## Searching crystals of space group I422 for a target mean nearest-neighbour distance

Which of these 8 crystals of space group I422 has a mean nearest-neighbour distance of 2.57 Å, within 0.02 Å? The mean nearest-neighbour distance is calculated for one candidate at a time with PBE in GPAW 26.7.0.

The mean atomic mass of each candidate is known in advance and listed here.

```json
[
  {"candidate": "In4CuPd", "mean atomic mass (u)": 104.87},
  {"candidate": "NiAuPb4", "mean atomic mass (u)": 180.74},
  {"candidate": "AuRhPb4", "mean atomic mass (u)": 188.11},
  {"candidate": "V2Se8I", "mean atomic mass (u)": 78.23},
  {"candidate": "Ta2Se8I", "mean atomic mass (u)": 101.87},
  {"candidate": "Nb2Se8I", "mean atomic mass (u)": 85.86},
  {"candidate": "In4CuAu", "mean atomic mass (u)": 119.97},
  {"candidate": "AgAuPb4", "mean atomic mass (u)": 188.94}
]
```

Among crystals of space group I422, a higher mean atomic mass has mostly gone with a larger mean nearest-neighbour distance in earlier results. That guides the choice here.

The search opens with V2Se8I, whose mean nearest-neighbour distance is 2.49 Å. That is too low, so next is a crystal with a higher mean atomic mass. This is In4CuPd, at 104.87 u, and it gives 2.82 Å. Drawing a straight line through the last two results, the target should lie near a mean atomic mass of 84.69 u. The closest remaining candidate is Nb2Se8I (85.86 u), which gave 2.53 Å. The linear estimate is a mean atomic mass of about 88.48 u. Ta2Se8I, whose mean atomic mass is 101.87 u, comes nearest and gives 2.54 Å. The window for the mean atomic mass is 101.87 u to 104.87 u, based on the results so far and the rule guiding the search. Checked against the untried candidates, it comes up empty. The nearest value we found was 2.54 Å, for Ta2Se8I. The search ends without a match.